At which biaxial strain in the (110) plane does the mean nearest-neighbour distance of La4Rh3 (I-43d) reach 2.8800 Å, within 0.0008 Å? PBE calculations in GPAW answer this. Calculations are available only at the following settings: 0, +0.5, +1 and +1.5 %.

The search begins at 0 %, with a result of 2.8821 Å. Because the first setting lay at the limit of the range and the value came out too high, only one side is left to search. The run at +1 % gives 2.8737 Å.

Since the results at 0 % and +1 % bracket the target, a run at +0.5 % comes next and gives 2.8780 Å. The target of 2.8800 Å falls between the results for 0 % and +0.5 %, which are neighbours among the available settings. Neither result is within the tolerance, so the search ends without a match. The nearest value, 2.8780 Å, comes from +0.5 %, and linear interpolation places the target at about +0.26 %.